This search covers 15 crystals that contain yttrium. The goal is a density of 10.84 g/cm³, within 0.30 g/cm³. Each candidate is calculated in turn with PET-MAD-S 1.6 in UPET.

The mean atomic mass is already known for each candidate. It is listed below.

| candidate | structure | mean atomic mass (u) |
|---|---|---|
| Y2S3 | P-3m1 | 55 |
| Y3Ge2F | P-4m2 | 72 |
| YSc2N3 | C2/m | 37 |
| YFe2Si2 | I4/mmm | 51 |
| LaYO3 | P3m1 | 55 |
| YB2C2 | P4/mbm | 27 |
| Y2ScAlGa4N8 | C2/m | 40 |
| YPd2Si2 | I4/mmm | 72 |
| YRe2GeC | Cmcm | 109 |
| Y2Zn8InAg | Pmmm | 77 |
| YScAlInN4 | Cm | 41 |
| LiYCu2P2 | P-3m1 | 47 |
| YNiSb | half-Heusler | 90 |
| Li2LaYCu4P4 | P-3m1 | 52 |
| YPt2SnP | P4/nmm | 126 |

Among crystals that contain yttrium, a higher mean atomic mass usually goes with a higher density. The search uses this to pick the next candidate.

Candidate one is Y3Ge2F. Its calculated density is 5.00 g/cm³.

The last result is too low. A higher mean atomic mass should help, so YPt2SnP (126 u) is calculated. It gives 10.68 g/cm³.

This crystal meets the target. No further candidates were checked.